### On the pressure required for a given change in volume per atom of Ti3SbO2 (P-3m1)

To find the pressure at which Ti3SbO2 (P-3m1) has a change in volume per atom of −5.7 % (within 0.2 %), I ran a series of HSE06 calculations in the unnamed plane-wave code. Runs are possible at 3, 6, 9 and 12 GPa and at no other settings.

At 9 GPa, the calculation gives −4.5 %. Because the result is too high and the trend is not yet known, I ran a second calculation at 6 GPa. The result was −3.1 %. Linearly, the target would be reached at about 11.6 GPa. The nearest setting available is 12 GPa, and it yields −5.8 %. This meets the target within the tolerance. The search is complete after three runs.

The table that follows lists each of the runs described above, in the order in which they were carried out.

```
pressure (GPa)  change in volume (%)
9                               −4.5
6                               −3.1
12                              −5.8
```